Matching a set bulk modulus within crystals of space group P3m1 that contain germanium

Candidates: 14 crystals of space group P3m1 that contain germanium. Target: a bulk modulus of 82.1 GPa, within 4.0 GPa. Method GFN1-xTB, code tblite, one candidate per run.

Previously calculated mean nearest-neighbour distance for each candidate:

| candidate | mean nearest-neighbour distance (Å) |
|---|---|
| Si2Ge | 2.444 |
| Si3Ge3SnC | 2.265 |
| SiGe11 | 2.497 |
| Si4GeSnC2 | 2.092 |
| GeC | 2.003 |
| Ge7Pb | 2.526 |
| Si8Ge3Sn | 2.443 |
| Ge5Sn2C | 2.383 |
| Si7Ge2Sn7 | 2.548 |
| Ge5Sn7 | 2.615 |
| Si2Ge3Sn | 2.479 |
| Ge5PbC6 | 2.005 |
| Si2GeSn3 | 2.533 |
| Ge7Sn | 2.506 |

For crystals of space group P3m1 that contain germanium, previous results link a larger mean nearest-neighbour distance to a lower bulk modulus in most cases, which informs the next choice. The search starts with Si7Ge2Sn7, which gives 53.7 GPa. The result falls short of the target. Next is a crystal with a smaller mean nearest-neighbour distance, Ge5Sn2C (2.383 Å), which gives 73.5 GPa. Joining the last two results by a straight line, the target corresponds to a mean nearest-neighbour distance near 2.311 Å. Next is Si3Ge3SnC, at 2.265 Å, giving 84.6 GPa. The target value 82.1 GPa is met by this crystal, and the search stops.